Problem: at which strain along [100] under uniaxial stress does the mean nearest-neighbour distance of ZrTiSi4 (F222) reach 2.6125 Å, within 0.0005 Å? We answer this with PBE calculations in VASP. Calculations are available only at the following settings: -2.4, -1.2, 0, +1.2 and +2.4 %.

The first run, at 0 %, gives 2.6061 Å. Recall that stretching a crystal usually moves its atoms apart. The value so far being too low, the next run takes +1.2 %, and the result is 2.6090 Å. Next, a straight line through the two latest points suggests about +2.6 %. The nearest available choice, +2.4 %, yields 2.6122 Å. We have reached the target of 2.6125 Å within the tolerance, so we stop.